The question is at which pressure the minimum direct gap of MgTe (P6_3mc) reaches 2.754 eV, to within 0.030 eV. We answer it by calculation with PBE in GPAW. We should keep in mind that runs can only be made at the following settings: 0, 1.5, 3 and 4.5 GPa.

The first calculation is done at 0 GPa. It gives 2.362 eV. The first run used a setting at one end of the available range, and its value came out too low. Only settings on one side remain, so the next run uses 1.5 GPa. It gives 2.542 eV. The straight line through the two most recent results crosses the target close to 3.3 GPa. So we run at 3 GPa, the nearest setting, and get 2.702 eV. The step helped but fell short, so we push on to 4.5 GPa, which yields 2.846 eV. No available setting meets the tolerance. The target of 2.754 eV lies between the results for the neighbouring settings 3 GPa and 4.5 GPa, yet both miss it by too much. The nearest is 3 GPa, with 2.702 eV, and linear interpolation places the target at roughly 3.5 GPa.